Let me now determine at which strain along [0001] under uniaxial stress the mean nearest-neighbour distance of AlInAs2 (R3m) equals 2.4868 Å to within 0.0010 Å. I calculate it with r2SCAN, running VASP. My calculations are limited to the following settings: -3, -2, -1 and 0 %.

To start, I take 0 % and get 2.5001 Å.

The value so far is too high. Since stretching a crystal usually moves its atoms apart, I move to -2 %, which gives 2.4866 Å.

That meets the target 2.4868 Å within the tolerance, and I stop.